Which biaxial strain in the (0001) plane gives GaAlN2 (P3m1) a static permittivity of 9.62, within 0.04? We answer this with PBE calculations in the unnamed code. The answer has to come from a fixed set of settings, because runs are possible only at -2, -1, 0, +1 and +2 %.

Our first setting is 0 %. It gives 9.76. The result is above the target. To find the direction, we run at -2 % as well, and obtain 9.35. The last two runs, joined by a straight line, put the target at about -0.7 %. We take -1 % as the nearest setting and find 9.54. No available setting meets the tolerance. The target of 9.62 falls between -1 % and 0 %, of which -1 % comes closer with 9.54. Interpolating linearly between them, we expect the target at roughly -0.6 %.